For Si2Ge2SnC (I-4m2), the biaxial strain in the (001) plane is sought at which the strain normal to the plane comes to 0.7 %, with a tolerance of 0.1 %. Each run uses r2SCAN as implemented in the unnamed code. The available runs are restricted to the settings -1.6, -0.8, +0.8 and +1.6 %.

At +1.6 %, the first run yields -1.3 %.

The last value was too low. Because a crystal that is stretched in a plane usually gets thinner across it, the search continued at -0.8 %, where the value is 0.7 %. The target of 0.7 % is reached at -0.8 %, where the result is 0.7 %, after two runs.